## Tuning the mean nearest-neighbour distance of K3I2Cl (P-3m1) by biaxial strain in the (11-20) plane

Runs with r2SCAN in the unnamed code determine at which biaxial strain in the (11-20) plane the mean nearest-neighbour distance of K3I2Cl (P-3m1) comes to 3.3268 Å, within 0.0050 Å. No settings other than -2.4, -1.2, 0, +1.2 and +2.4 % are available for runs.

A first run at 0 % yields 3.3726 Å. The value so far is too high. Since stretching a crystal usually moves its atoms apart, the next run uses -2.4 %, which gives 3.2855 Å. Taking the last two runs as a straight line, the target falls at about -1.3 %. The closest setting available, -1.2 %, yields 3.3286 Å. This meets the target within the tolerance. The search ends after three runs.

All runs described above are listed below in the order in which they were made.

| strain (%) | mean nearest-neighbour distance (Å) |
|---|---|
| 0 | 3.3726 |
| -2.4 | 3.2855 |
| -1.2 | 3.3286 |